At which share of S replaced by Se does Na2S (antifluorite) reach a transverse speed of sound of 2.56 km/s, within 0.03 km/s? This is answered with PET-OMAD-S calculations in UPET. Only the settings 0, 25, 50, 75 and 100 % are available for calculation.

Starting at 75 %, the result is 2.44 km/s. The result is below the target. A second run at 25 % is needed to find the direction. It gives 2.74 km/s. The last two runs, joined by a straight line, point to about 55 %. The closest available setting, 50 %, gives 2.57 km/s. The target is met within the tolerance. The search ends with this run.